## A search for a target net spin moment per atom of MgZnO2 (P3m1) by adjusting the share of Zn replaced by Ni

The aim is to find the share of Zn replaced by Ni at which the net spin moment per atom of MgZnO2 (P3m1) reaches 0.11 μB, within 0.02 μB. Calculations with AM05+U in VASP 6.6.1 are used to answer this. Before these calculations, the structures were relaxed with a different method, r2SCAN. At settings other than 25, 50, 75 and 100 %, no runs could be done.

A first run at 100 % results in 0.50 μB.

With the first run at the limit of the range and its value too high, only the settings on the far side were left to try. 50 % came next and gave 0.25 μB.

A straight line through the last two runs reaches the target at about 22 %. The nearest available setting is 25 %, which gives 0.12 μB.

The run at 25 % gives 0.12 μB, which meets the target of 0.11 μB. In total, three runs were needed.

The complete set of runs, in the order in which they were made, is shown in the table below.

```
share replaced (%)  net moment per atom (μB)
100                                     0.50
50                                      0.25
25                                      0.12
```